**Films that contain sulfur: selection by surface energy**

The search covers 10 films that contain sulfur and seeks a surface energy of 1.101 J/m², within 0.040 J/m². Each step is one PET-MAD-S 1.6 calculation in UPET.

The mean nearest-neighbour distance of each candidate is known from earlier calculations and listed below.

```
candidate        crystal structure    film  mean nearest-neighbour distance (Å)
Y4CdAs4S(11-20)                R3m   4.5 Å                               2.7281
CoSbS(001)                    Pbca  17.3 Å                               2.3036
Pb3SeS2(010)                  Immm   6.0 Å                               2.7036
Ir2SbAsS2(001)                P2_1   5.9 Å                               2.3737
PtS(101)                  P4_2/mmc   9.2 Å                               2.2845
Ag2SnSeS2(100)              Cmc2_1   6.1 Å                               2.4281
GaCuS2(110)                  I-42d   3.8 Å                               2.2096
Zn3Hg2SeS4(010)               Imm2   7.9 Å                               2.3474
NaBiS2(010)                   Fdd2   8.7 Å                               2.6540
Zn3Te2S(010)                    Cm   6.3 Å                               2.4153
```

For films that contain sulfur, a larger mean nearest-neighbour distance has mostly gone with a lower surface energy in earlier results, and the choice follows this.

For Pb3SeS2(010), the first candidate, the surface energy is 0.139 J/m².

The result is below the target. A smaller mean nearest-neighbour distance is needed, so PtS(101) (2.2845 Å) comes next and gives 1.092 J/m².

With this result the target 1.101 J/m² is met, and this crystal is the answer.